This memo describes a search for the share of La replaced by Ca at which La2Sn (P6_3/mmc) has a lattice parameter a of 5.6279 Å, within 0.0100 Å. Each run is a calculation with PBE in the unnamed code. Runs are possible at 0, 25, 50, 75 and 100 % and at no other setting.

A first run at 75 % gives 5.4429 Å. The result is too low. To see which way to move, a second run is made at 100 %, giving 5.4101 Å. The last step went the wrong way, so the next run is at 25 %, on the other side. It gives 5.6260 Å. This is within the tolerance, so the search ends here after three runs.